Calculations at the LAK level in VASP 6.6.1 are used here to find, one by one, which of 10 crystals that contain magnesium has a minimum direct gap of 3.218 eV, within 0.100 eV.

Each candidate's volume per atom, taken from earlier calculations, appears in the following table.

| candidate | structure | volume per atom (Å³) |
|---|---|---|
| MgGe2TeO6 | Fm-3m | 12.05 |
| MgO | rock salt | 9.28 |
| Mg3ZnS4 | P4/mmm | 17.45 |
| MgZnTe2 | P-4m2 | 32.37 |
| MgHgTeSe | Pmm2 | 32.44 |
| MgH2 | Imma | 16.43 |
| Mg3ZnO4 | P4/mmm | 9.50 |
| MgCd2TeO6 | Fm-3m | 11.86 |
| MgCdTe2 | P-4m2 | 36.06 |
| BaMg2Sb2 | P-3m1 | 33.63 |

For crystals that contain magnesium, earlier results indicate that minimum direct gap mostly falls where volume per atom is larger. The search uses this to pick candidates.

For the first candidate, Mg3ZnO4, the minimum direct gap comes out at 4.538 eV.

Since the result is above the target, MgH2 is chosen next for its larger volume per atom of 16.43 Å³. Its result is 3.165 eV.

Being within the tolerance, this crystal concludes the search.